## A crystal with a chosen Debye temperature among crystals that contain arsenic

Which of 15 crystals that contain arsenic has a Debye temperature of 326 K, within 10 K? Each candidate is calculated in turn. The calculations use PET-MAD-S 1.6 in UPET 0.3.1.

The mean atomic mass of every candidate is already known. It is listed below.

```
candidate    structure  mean atomic mass (u)
Al4AsP3           Pmm2                 34.47
Nb2AsP           P-6m2                 72.93
Al7As5P2           R3m                 44.67
Al4AsP3            R3m                 34.47
Ga5SbAs2P2        Imm2                 68.22
AlIn4Sb3As2         Cm                100.14
ZnCdSn2As4         I-4                 89.36
Al5InSbAs5          Pm                 62.18
Al5As4P            R3m                 46.56
Ga3AsPN           P3m1                 54.85
K4HgAsP            R3m                 66.13
TaNb3Sb2As2         Cm                106.63
TaAs2           I4/mmm                110.26
InBSbAs           P3m1                 80.58
AlIn3As4         P-43m                 83.89
```

Among crystals that contain arsenic, a higher mean atomic mass mostly goes with a lower Debye temperature. Earlier results show this. The choice of candidate follows from it.

1. A first calculation for Al7As5P2 gives 415 K.
2. The result is too high. Next comes K4HgAsP, with a higher mean atomic mass of 66.13 u. Its value is 157 K.
3. A linear estimate from the last two results points to a mean atomic mass near 52.07 u. The closest candidate left is Ga3AsPN, with 54.85 u. Its result is 394 K.
4. A straight line through the last two results puts the target at a mean atomic mass of about 58.09 u. Of the remaining candidates, Al5InSbAs5 comes nearest, at 62.18 u. It gives 326 K.

The match is found. The search ends here, after four runs.